The lattice parameter a of ZrTi3O8 (C2/m) depends on the share of Ti replaced by Hf, and PBE runs in VASP are used to find where it reaches 9.7432 Å, within 0.0200 Å. Only the settings 0, 33.3, 66.7 and 100 % are supported for runs.

Starting at 66.7 %, the run returns 9.6125 Å. This is too low, and one run does not show which way to go. A second run at 0 % gives 9.3855 Å.

Since the last step led away from the target, the next run goes to the other side, at 100 %, and yields 9.7377 Å. The result matches the target 9.7432 Å within the tolerance, so no further runs are needed.